## The lattice parameter a of Si2Ge5Sn (R3m) as the pressure is varied

We want to know the pressure for which the lattice parameter a of Si2Ge5Sn (R3m) comes to 4.040 Å within 0.005 Å. Calculations with PET-OMat-S, carried out in UPET 0.3.1, will tell us. You are limited to the settings 0, 1.5, 3 and 4.5 GPa, and no runs can be made at values in between.

At 0 GPa, where we start, the calculation gives 4.105 Å. Our current result is too high, and we know that pressure usually shortens the lattice parameters. This tells us which side of the range to search, and the next run, with 1.5 GPa, gives 4.071 Å. A linear estimate from the last two runs puts the target at roughly 2.9 GPa. The nearest setting available is 3 GPa, which gives 4.040 Å. The result is within the accepted tolerance, so we can stop.